# Screening point defects in crystals that contain arsenic by change in volume per atom

Among 9 point defects in crystals that contain arsenic, I looked for one with a change in volume per atom of 1.4 %, within 0.1 %, calculating the change in volume per atom with PBE in VASP 6.6.1 for one candidate at a time. The following table gives the distance to the site's neighbours of the candidates, taken from earlier calculations.

```
candidate,crystal structure,defect,mean distance to neighbours (Å)
AlGa2SbAs2,Cm,"Ge-doped, cell of 36 atoms",2.4935
GaIn2SbAs2,P3m1,"Al-doped, cell of 24 atoms",2.6396
CaGa2As2,R-3m,"Cd-doped, cell of 35 atoms",2.6630
CdPd5As,P4/mmm,"Pb-doped, cell of 28 atoms",2.6751
Al2Ga2BiAs3,Pm,"P-doped, cell of 32 atoms",2.4479
GaInBiAs,Pmm2,25% Sn,2.8562
Al2GaAs2P,I-4m2,10% Se,2.5726
In3Sb2As,Imm2,"Se-doped, cell of 30 atoms",2.8290
Al6SbAs4P,Cm,"Ge-doped, cell of 24 atoms",2.5835
```

In earlier results for point defects in crystals that contain arsenic, the distances to the site's neighbours and changes in volume per atom mostly rise together, a larger distance to the site's neighbours going with a larger change in volume per atom. I used this when choosing among the candidates.

Starting with Cd-doped CaGa2As2, I obtained a change in volume per atom of 0.9 %.

To bring the value up, the next crystal needed a larger distance to the site's neighbours. I took Se-doped In3Sb2As, with 2.8290 Å, and the result was 1.1 %.

Since this falls short of the target, I turned to a crystal with a larger distance to the site's neighbours, namely GaInBiAs with 25% Sn (2.8562 Å), and obtained 1.4 %.

That result identifies the crystal I was looking for, and no further candidates were examined.